## Matching a wanted band gap with one of the crystals that contain oxygen

Which of 10 crystals that contain oxygen has a band gap of 2.13 eV, within 0.10 eV? We calculate the band gap for one candidate at a time, with PBEsol in GPAW. Earlier calculations give the formation energy of each candidate:

```
candidate	formation energy (eV/atom)
VO2 (P4_2/mnm)	-2.3741
TiZnO3 (R-3)	-2.4474
AlRuSb2O6 (C2/m)	-1.3635
TiVO3 (R3c)	-2.6827
BaSn2PbO6 (Imm2)	-1.8823
SrHfNb2O8 (Cm)	-2.9815
K3TaNb2O9 (Cmmm)	-2.6478
BaSrSnPbO6 (F-43m)	-2.0015
MgHfO3 (I4/mcm)	-2.8721
GaInBi2O6 (P-6m2)	-1.4189
```

In earlier results for crystals that contain oxygen, the band gap mostly falls as the formation energy rises, so a higher formation energy points to a smaller band gap. This guides our choice.

1. Starting with VO2, we get a band gap of 0.00 eV.
2. Since the value is too low, the next candidate has a lower formation energy: MgHfO3 with −2.8721 eV/atom, giving 2.06 eV.

That is close enough to the target of 2.13 eV, so this crystal is the answer.